Ionisation energy across films with (11-20) faces: progress toward a match

We have been working through 12 films with (11-20) faces to find one with an ionisation energy of 5.81 eV, within 0.05 eV, by calculating the ionisation energy of each candidate in turn with r2SCAN in the unnamed plane-wave code. Earlier calculations have already given the band gap for every candidate, and these values are collected in the following table.

```
candidate          crystal structure    film  band gap (eV)
ScInN2(11-20)                   R-3m  14.8 Å            0.8
SiC2(11-20)                     P3m1   5.9 Å            0.6
Sc2BiP(11-20)               P6_3/mmc   3.8 Å            0.9
MgZnO2(11-20)                   P3m1   8.2 Å            2.6
Cd2PCl(11-20)                    R3m  10.8 Å            1.2
Mg4Se3S(11-20)                 P-6m2   8.9 Å            2.9
In3AsP2(11-20)                  P3m1   6.4 Å            0.9
Zn3Hg2SeS4(11-20)                R3m   4.0 Å            2.2
MgSiO3(11-20)                    R-3   9.4 Å            4.4
ScZnAlO4(11-20)                  R3m   4.8 Å            3.4
GeSn4Te4Se(11-20)                R3m   8.7 Å            0.9
Ga2AsP(11-20)                    R3m   7.8 Å            1.4
```

The selection was guided by the trend seen earlier for films with (11-20) faces, in which a larger band gap mostly comes with a higher ionisation energy. For Cd2PCl(11-20), the first candidate, the ionisation energy turned out to be 5.09 eV. The result was too low. We therefore chose a candidate with a larger band gap, MgZnO2(11-20) with 2.6 eV, and obtained 5.83 eV. This is the crystal that was sought, so the search ended here after two runs.